The question is which biaxial strain in its plane gives SnO (single layer) a mean nearest-neighbour distance of 2.276 Å, to within 0.002 Å. I answered it with SevenNet-0 calculations in SevenNet. Runs are only available at 0, +1, +2 and +4 %.

A first run at 0 % gives 2.261 Å. So far the result is too low. Because stretching a crystal usually moves its atoms apart, the setting moves to +2 %, which gives 2.282 Å. Drawing a straight line through the last two results gives about +1.4 %. At +1 %, the closest setting, the result is 2.272 Å. Neither +1 % nor +2 % gets within the tolerance of the target, although 2.276 Å lies between their results and no setting exists between them. +1 % is closest with 2.272 Å, and interpolating between the two gives about +1.4 %.